# Dependence of the volume per atom of Si3Ge (P-4m2) on the pressure

The question here is which pressure gives Si3Ge (P-4m2) a volume per atom of 19.291 Å³, within 0.060 Å³. It is answered by a series of LDA calculations in VASP. Calculations are available only at the settings 0, 1.5, 3 and 6 GPa.

A first calculation at 0 GPa gives a value of 20.437 Å³. It is established that pressure lowers the volume per atom. Since the value so far is too high, the search moved to 3 GPa, where the calculation gave 19.813 Å³. From the last two runs, a linear estimate puts the target at roughly 5.5 GPa. At 6 GPa, the nearest setting available, the result is 19.277 Å³. At 6 GPa, the value of 19.277 Å³ lies within the tolerance, so 6 GPa is the answer. In total, three runs were needed.